### Tuning the strain normal to the plane of TaW (Cmme) through the biaxial strain in the (100) plane

The aim of this part of the work was to locate the biaxial strain in the (100) plane for which the strain normal to the plane of TaW (Cmme) equals 0.56 % within a tolerance of 0.10 %. The calculations were carried out with EAM in LAMMPS. Since runs are possible only at -1, -0.5, +0.5 and +1 %, the answer is restricted to these values.

The search started from -1 %, which gives a value of 1.07 %. It is known that a crystal that is stretched in a plane usually gets thinner across it. As the current result was too high, this pointed to -0.5 % as the next setting, and the run there gave 0.53 %.

This is close enough to the target of 0.56 % to fall within the tolerance, which ended the search. Interpolation between the existing runs indicates that exactly 0.56 % corresponds to a setting of about -0.528 %.